We search for the biaxial strain in the plane normal to [001] that brings the band gap of KNbO3 (cubic perovskite) to 1.95 eV within 0.01 eV, using r2SCAN in the unnamed code. Runs are available at -0.99, 0, +0.66 and +1.98 % and at no other setting.

Our first run uses +0.66 % and returns 1.91 eV. The result is too low. One point does not fix the direction, so we test -0.99 %, which yields 1.98 eV. The last two runs define a straight line that hits the target at about -0.28 %. We calculate at the nearest available setting, 0 %, which gives 1.95 eV. The value is close enough to the target, so the search concludes after three runs.